Which of 11 crystals that contain phosphorus has a density of states near the Fermi level of 0.270 states/eV per atom, within 0.020 states/eV per atom? To answer this, the density of states near the Fermi level is calculated for one candidate at a time with LDA in SIESTA. Structural relaxation preceded the calculations and was carried out with PBE+D3(BJ). Each candidate's mean atomic mass, known beforehand, is given in the following table.

```
candidate   structure  mean atomic mass (u)
WMoP2Cl2        P-6m2                  68.8
ScNbPTe2          R3m                  84.8
Al4As2PN         Pmm2                  37.8
NbAlP2I2         P2/m                  72.6
In2B2PN3         P3m1                  40.5
Cu2PbP2Cl2       Fmm2                  66.7
WPF             P-6m2                  77.9
ScGa2AsP2       P-6m2                  53.5
MoPI           P6_3mc                  84.6
NbBiP2I2         P2/m                 102.9
GaBPN            P3m1                  31.4
```

Earlier results for crystals that contain phosphorus show that those with a higher mean atomic mass mostly have a higher density of states near the Fermi level, and this guides the choice.

The first candidate is Al4As2PN, with a calculated density of states near the Fermi level of 0.208 states/eV per atom.

A higher mean atomic mass is needed after this low result, and In2B2PN3, at 40.5 u, is calculated next, giving 0.272 states/eV per atom.

Since its value falls within the tolerance, this crystal is the one sought.